**Selecting one of the crystals that contain silicon by its transverse speed of sound**

With SevenNet-0 in SevenNet, 11 crystals that contain silicon are calculated one at a time until a transverse speed of sound within 0.090 km/s of 3.542 km/s is found.

For each candidate, the mean nearest-neighbour distance is already available from previous calculations, as follows.

| candidate | structure | mean nearest-neighbour distance (Å) |
|---|---|---|
| BaAuSi2Ge | I4mm | 2.73 |
| TaSi2C3 | P3m1 | 1.93 |
| Ti3Co3SiGe2 | P-6 | 2.42 |
| Rb2SiF6 | Fm-3m | 2.02 |
| NiIr3Si2Ge2 | Fmm2 | 2.47 |
| PdPt3Si4 | P2_1/m | 2.45 |
| Si2Ge3SnN8 | Pm | 1.81 |
| Si7Sn | P-4m2 | 2.39 |
| SiGeO4 | I-4 | 1.65 |
| ZrHfSiGeO8 | Pmmm | 1.93 |
| Co2Ni2Si3Ge | Pm | 2.31 |

Among crystals that contain silicon, earlier calculations indicate that a larger mean nearest-neighbour distance usually goes with a lower transverse speed of sound, and the search is guided accordingly.

The first candidate is PdPt3Si4, and its transverse speed of sound comes out at 1.611 km/s.

Since the value lies below the target, Si2Ge3SnN8 is chosen for its smaller mean nearest-neighbour distance of 1.81 Å. Its result is 3.741 km/s.

Since the value lies above the target, TaSi2C3 is chosen for its larger mean nearest-neighbour distance of 1.93 Å. Its result is 3.528 km/s.

That identifies the crystal in question, and the search stops here.